The task is to find the biaxial strain in the (001) plane at which FeRh (CsCl type) has a density of states near the Fermi level of 1.04 states/eV per atom. A deviation of 0.01 states/eV per atom is allowed. Each run is a calculation with PBEsol, done in VASP. Only the following settings can be computed: -4.5, -3, -1.5 and 0 %.

The first run is at 0 %. It gives 1.01 states/eV per atom. Step 2. The value from the first run is too low. That run used an end setting, so all remaining settings lie on one side of it. We take -3 % next. The result is 1.15 states/eV per atom. Between -3 % and 0 % the value passes the target. We run at -1.5 % and get 1.04 states/eV per atom. That is within the tolerance, and no further run is needed.